We sought, among 10 crystals that contain copper, one with a Fermi velocity of 3.99 ×10⁵ m/s, within 0.30 ×10⁵ m/s. The Fermi velocity was calculated for one candidate at a time, using PBEsol in Quantum ESPRESSO 7.5. Values of the mean nearest-neighbour distance from earlier calculations are available for all candidates and are collected in the table below.

```
candidate   structure  mean nearest-neighbour distance (Å)
Cu3As      Cu3Au type                                2.606
AlNiCu           I4mm                                2.452
CuAgPtSn        F-43m                                2.746
CuAuO2          P-3m1                                2.130
Li2CuAs       Heusler                                2.563
AlCuIr2        P4/mmm                                2.566
CuSbS2           P3m1                                2.337
AlCu2Ag          P2/m                                2.630
TiAlCoCu         Pmm2                                2.401
TiCuRu2           R3m                                2.630
```

The choice of the next candidate was based on earlier results for crystals that contain copper, in which a larger mean nearest-neighbour distance mostly accompanies a higher Fermi velocity.

For Li2CuAs, the first candidate, the calculated Fermi velocity is 5.89 ×10⁵ m/s.

With the value above the target, we turned to AlNiCu, whose mean nearest-neighbour distance is smaller at 2.452 Å, giving 6.52 ×10⁵ m/s.

The result for AlNiCu moved away from the target, contrary to the rule of thumb, so the mean nearest-neighbour distance is evidently not the only factor. The search continues. Next, CuSbS2 was chosen for its smaller mean nearest-neighbour distance of 2.337 Å, since the previous value was too high. It yields 3.93 ×10⁵ m/s.

Since its value matches the target of 3.99 ×10⁵ m/s within the tolerance, this crystal is the one that was looked for.